# Control of the volume per atom of TiSi2 (Fddd) by strain along [010] under uniaxial stress

We searched for the strain along [010] under uniaxial stress at which the volume per atom of TiSi2 (Fddd) equals 13.483 Å³ to within 0.020 Å³. All runs used LDA as implemented in CP2K 2026.2. Only the settings -1, 0, +1 and +2 % can be computed.

The initial run at +1 % resulted in 13.655 Å³.

So far the result is too high. It is known that stretching a crystal usually gives it more volume. The search therefore moves to −1 %. There the value is 13.418 Å³.

Drawing a straight line through the last two results gives about −0.5 % for the target. The closest setting available, 0 %, gave 13.537 Å³.

No available setting meets the tolerance. The results for −1 % and 0 %, two adjacent settings, lie on either side of 13.483 Å³. The better of these is 0 %, giving 13.537 Å³. Interpolating linearly between them, the target would be reached at about −0.5 %.